# The ionisation energy of films with (11-20) faces: looking for a target value

The question in this section is which of 8 films with (11-20) faces has an ionisation energy of 7.192 eV, to within 0.050 eV. The ionisation energy was calculated one candidate at a time with r2SCAN+D3(BJ)-ATM in the unnamed code. The geometries come from an earlier relaxation with r2SCAN. Values of the band gap from earlier calculations are available for all the candidates and are listed in the table.

| candidate | crystal structure | film | band gap (eV) |
|---|---|---|---|
| TiO2(11-20) | P6_222 | 6.7 Å | 3.16 |
| AlGa4As5(11-20) | R3m | 8.0 Å | 1.34 |
| LiNbO2(11-20) | P6_3/mmc | 5.7 Å | 0.20 |
| Cd3Hg2Se2S3(11-20) | R3m | 4.3 Å | 1.91 |
| Zn4SeS3(11-20) | P3m1 | 9.6 Å | 2.87 |
| GaInS3(11-20) | R3c | 6.4 Å | 1.61 |
| AlGa2AsP2(11-20) | P3m1 | 7.9 Å | 1.50 |
| ZnCdSe2(11-20) | P3m1 | 10.3 Å | 2.03 |

The choice of candidates was guided by earlier results for films with (11-20) faces, in which a larger band gap is mostly accompanied by a higher ionisation energy.

First, Cd3Hg2Se2S3(11-20) was calculated, and the result is 5.869 eV. Since the result is too low, I moved to Zn4SeS3(11-20), whose band gap is larger at 2.87 eV, and this gives 6.199 eV. The result falls short of the target, so TiO2(11-20) was chosen for its larger band gap (3.16 eV). It gives 7.165 eV. This is close enough to 7.192 eV to meet the tolerance, so this crystal is the one that was wanted.